Search among crystals of space group I4_1/amd for a specified maximum zone-centre phonon frequency without LO shift

To find which of 13 crystals of space group I4_1/amd has a maximum zone-centre phonon frequency without LO shift of 583.40 cm⁻¹ within 30.00 cm⁻¹, calculations with MACE-MPA-0 in MACE were carried out candidate by candidate.

Values of the mean nearest-neighbour distance, obtained in earlier calculations, are available for all candidates and are listed below.

| candidate | mean nearest-neighbour distance (Å) |
|---|---|
| CaLi4N2 | 2.02 |
| NbMoN2 | 2.15 |
| NaLaO2 | 2.44 |
| CoRuSi4 | 2.35 |
| ScSbO4 | 1.94 |
| NaReO4 | 1.86 |
| Cu2PbO2 | 1.98 |
| In | 3.08 |
| YBiO4 | 2.09 |
| PdO2 | 2.00 |
| LuNbO4 | 1.93 |
| ThGa2 | 2.72 |
| Li4PbN2 | 2.06 |

Earlier results for crystals of space group I4_1/amd show that those with a larger mean nearest-neighbour distance mostly have a lower maximum zone-centre phonon frequency without LO shift. This relation was used to guide the choice of candidates.

For NaReO4, the first candidate, the calculation gave 970.67 cm⁻¹.

As the value exceeded the target, CoRuSi4, whose mean nearest-neighbour distance is larger at 2.35 Å, was calculated next and gave 382.90 cm⁻¹.

A straight line through the last two results places the target at a mean nearest-neighbour distance of about 2.18 Å. Of the remaining candidates, NbMoN2 comes nearest (2.15 Å), and it gave 403.54 cm⁻¹.

A crystal with a smaller mean nearest-neighbour distance was needed after this low value, and LuNbO4, at 1.93 Å, was calculated, giving 884.39 cm⁻¹.

According to a linear estimate, a mean nearest-neighbour distance of about 2.07 Å is required. The nearest candidate left is Li4PbN2, at 2.06 Å, which gave 751.42 cm⁻¹.

Drawing a straight line through the last two results gives a mean nearest-neighbour distance of about 2.22 Å. Calculation of YBiO4, the nearest remaining candidate at 2.09 Å, yielded 599.73 cm⁻¹.

This crystal is thus the one that was looked for, and no further candidates were calculated.